## Picking a crystal by its minimum direct gap from among crystals that contain sulfur

My aim was a crystal with a minimum direct gap of 0.72 eV, within 0.05 eV, chosen from 11 crystals that contain sulfur. I calculated each candidate's minimum direct gap in turn with r2SCAN+rVV10 in VASP 6.6.1. The atomic positions and cells had been relaxed with r2SCAN before I ran these calculations. For every candidate, the mean atomic mass is already known:

| candidate | structure | mean atomic mass (u) |
|---|---|---|
| Zr2HfS6 | P-3m1 | 61 |
| ZnCd2HgS4 | P3m1 | 77 |
| BaAu2S2 | I4/mmm | 119 |
| MgBeHgS3 | P3m1 | 55 |
| MgHg4S5 | I-4 | 99 |
| BaCu2S2 | I4/mmm | 66 |
| ZrHf2SnS8 | I-42m | 69 |
| ZnAl2S4 | I-4 | 35 |
| MoSnS4 | I-4 | 57 |
| In4TeSe2S | Cm | 97 |
| K2VAgS4 | Fddd | 46 |

Earlier results offer a useful hint for crystals that contain sulfur. Those with a higher mean atomic mass mostly have a smaller minimum direct gap, so I chose with that in mind. The search opens with ZnCd2HgS4, whose minimum direct gap turns out to be 1.01 eV. The result is above the target, so I picked In4TeSe2S, whose mean atomic mass is higher at 97 u. It gives 0.68 eV. This is the crystal I was looking for, and the search ends after two runs.